Calculations with PBEsol in VASP were used to determine the strain along [010] under uniaxial stress at which CrWN2 (Pmm2) attains a density of 11.983 g/cm³, within 0.010 g/cm³. Within this study, runs can be made at -2, -1, 0, +1 and +2 % and at no other setting.

We started at 0 %, which gives 12.093 g/cm³. At this stage the result was too high. It is known that stretching a crystal usually lowers its density, so +1 % was chosen next, giving 12.021 g/cm³. Moving further in the same direction, to +2 %, yields 11.951 g/cm³. No setting reached the target of 11.983 g/cm³. The neighbouring settings +1 % and +2 % bracket it, but neither result lies within the tolerance. The closest is +2 %, with 11.951 g/cm³, and linear interpolation between the two results places the target at about +1.5 %.